Goal: among 13 crystals that contain carbon, find one whose isotopically pure lattice thermal conductivity at 300 K is 84.0 W/(m K) within 10.0 W/(m K). Calculations use PET-OMAD-S in UPET 0.3.1, one crystal at a time. Earlier calculations provide the following values of transverse speed of sound for the candidates.

```
candidate     structure  transverse speed of sound (km/s)
ZrGeC2             P3m1                               3.0
Si9C                I-4                               5.1
Si7PbC8           F-43m                               5.4
Si4GeC3           P-43m                               5.4
Be2C       antifluorite                               9.3
TiC         zinc blende                               3.6
TiSi2C3           I-4m2                               4.7
CaCdC2O6            R-3                               2.9
Si7SnC8           F-43m                               6.1
Al4C3              R-3m                               6.0
SnC         zinc blende                               3.4
Si7GeC8           F-43m                               6.9
SiC            wurtzite                               7.6
```

In crystals that contain carbon, a higher isotopically pure lattice thermal conductivity at 300 K mostly goes with a higher transverse speed of sound, according to earlier results. This guides the search.

We start with Be2C, which gives 107.4 W/(m K). Above target. SiC has a lower transverse speed of sound, 7.6 km/s, and gives 536.8 W/(m K). The result for SiC moved away from the target, against the rule of thumb. So the transverse speed of sound is not all that counts. We continue. Since the result is too high, the next candidate has a lower transverse speed of sound: CaCdC2O6, at 2.9 km/s, giving 3.2 W/(m K). A line through the last two points suggests a transverse speed of sound of roughly 3.6 km/s. Among those left, TiC is closest at 3.6 km/s and gives 83.6 W/(m K). That matches 84.0 W/(m K). The search ends after four runs.